Searching among crystals that contain magnesium for a target effective hole mass

In this section I try to find which of 11 crystals that contain magnesium has an effective hole mass of 0.71 mₑ to within 0.06 mₑ, calculating the effective hole mass of one candidate after another with PBE in the unnamed plane-wave code. From earlier calculations, the minimum direct gap is available for every candidate, as shown in the following table.

| candidate | structure | minimum direct gap (eV) |
|---|---|---|
| MgSnO3 | R-3 | 2.79 |
| MgCd2WO6 | I4/m | 1.76 |
| Mg2ZnCdS4 | Cm | 2.24 |
| Mg2Cd4TeS5 | P3m1 | 0.36 |
| Mg4ZnO5 | R-3m | 3.25 |
| MgGeP2 | Pna2_1 | 1.59 |
| MgPbS2 | P3m1 | 1.78 |
| Mg3Zn4CdO8 | Pm | 1.24 |
| MgHfAl2O6 | P4/mmm | 2.88 |
| MgSnPb4Te6 | P-3m1 | 0.64 |
| Mg5ZnSe6 | R3 | 2.27 |

Since earlier results for crystals that contain magnesium show that a larger minimum direct gap generally comes with a larger effective hole mass, this was used as a guide in the search. Starting with Mg2Cd4TeS5, the effective hole mass comes out as 0.44 mₑ. The value is below the target, so the search moves to a candidate with a larger minimum direct gap. This is MgSnPb4Te6, whose minimum direct gap is 0.64 eV, and it gives 0.13 mₑ. The value for MgSnPb4Te6 moved away from the target instead of toward it, so the minimum direct gap is not the whole story, and further candidates were tried. Since the result is too low, I chose a crystal with a larger minimum direct gap next, namely Mg3Zn4CdO8 (1.24 eV), and it gives 0.71 mₑ. Since this result lies within the tolerance, this crystal is the one being looked for, and the search was complete after three runs.